The task is to find, among 10 crystals that contain antimony, one whose maximum zone-centre phonon frequency without LO shift is 145.69 cm⁻¹, within 10.00 cm⁻¹. I calculate candidates one by one with PET-OMAD-S in UPET. I start from the known mean atomic mass of the candidates, listed here.

| candidate | structure | mean atomic mass (u) |
|---|---|---|
| Sc6CdB2Sb | P4/mmm | 52.55 |
| Al2Ga2Sb3As | R3m | 79.20 |
| AlIn4Sb4As | R-3m | 104.82 |
| In5Sb2P3 | I-4m2 | 91.05 |
| PbSbS2 | P6_3/mmc | 98.27 |
| Ga5SbAsP3 | R3m | 63.82 |
| Ga3InSb4 | R3m | 101.38 |
| Li3SbS3 | R3c | 34.11 |
| AlGa3Sb4 | P3m1 | 90.40 |
| CaHg2Sb2 | P-3m1 | 136.96 |

Earlier results for crystals that contain antimony show that those with a higher mean atomic mass mostly have a lower maximum zone-centre phonon frequency without LO shift, and I use that to guide the choice.

My first calculation is for AlIn4Sb4As and gives 178.38 cm⁻¹. The value is too high. Next is CaHg2Sb2, with a higher mean atomic mass of 136.96 u, and it gives 145.39 cm⁻¹. It falls within the tolerance, so this crystal is the one, found after two runs.